Screening crystals of four elements for a desired volume per atom

Which of 11 crystals of four elements has a volume per atom of 23.12 Å³, within 0.60 Å³? The volume per atom is calculated with MACE-MPA-0 in MACE 0.3.16, one candidate at a time.

The following table lists the mean atomic mass of each candidate, which is already known.

```
candidate	structure	mean atomic mass (u)
ZrHfTiN3	C2/m	60
ZrHfSiGe	Pmmm	93
BaCaRu2O6	Imm2	48
TiCdB2O6	R-3	28
Sr2HfTaO6	I4/m	63
AlAuTeSe	P4/nmm	108
ZnHg3Se2S2	Cm	111
Sc2GeTe2Se2	Imm2	82
Sc2Al3InN6	P3m1	31
Cu6SbAsSe8	Amm2	76
Zr2TiTaSi4	Pmm2	65
```

Within crystals of four elements, earlier data show that crystals with a higher mean atomic mass mostly also have a larger volume per atom. This is used to direct the search.

The calculation for ZnHg3Se2S2, the first candidate, gives a volume per atom of 27.16 Å³.

The result exceeds the target, so the search turns to a lower mean atomic mass. With ZrHfSiGe, whose mean atomic mass is 93 u, the value is 18.69 Å³.

A straight line through the last two results puts the target at a mean atomic mass of about 102 u. Of the candidates left, AlAuTeSe comes nearest (108 u), and it gives 23.66 Å³.

With the target at 23.12 Å³, this result is close enough, and the search concludes with this crystal.